For CdTe (zinc blende), the thickness of a film with (110) faces is sought at which the band gap equals 2.12 eV to within 0.04 eV. The runs are done with vdW-DF-C09 in SIESTA. Runs are available only at 4.7, 7, 9.3 and 11.7 Å.

The search starts at 9.3 Å, which gives 1.55 eV.

The value is below the target. To find the direction, a second run is made at 4.7 Å, giving 2.14 eV.

This lies within the tolerance of the target, so the search ends.